Here, 11 crystals of space group P3m1 are candidates, and the task is to find one whose volume per atom is 9.96 Å³, within 0.70 Å³. Volume per atom is calculated for each in turn with LDA in VASP. Known values of mean atomic mass for all candidates are as follows.

```
candidate     mean atomic mass (u)
HgCdSe2                     117.74
Pd3Pt2Ge2Sn3                121.08
Rb2KTaNb2O9                  48.05
MgCd3Te2Se2                  96.83
AlB3SbN3                     27.90
CuSbPCl                      62.93
SiSn2                        88.50
B6Sb5As                      62.38
La3YO6                       60.16
Al2GaSbP2                    51.23
Si3Pb3C2                     91.23
```

Among crystals of space group P3m1, a higher mean atomic mass has mostly gone with a larger volume per atom in earlier results. The search uses this as a guide. First, Al2GaSbP2 is calculated, giving 22.66 Å³. Since the result is too high, AlB3SbN3 is chosen for its lower mean atomic mass (27.90 u). It gives 9.53 Å³. The search is complete, since this crystal's result is within the tolerance.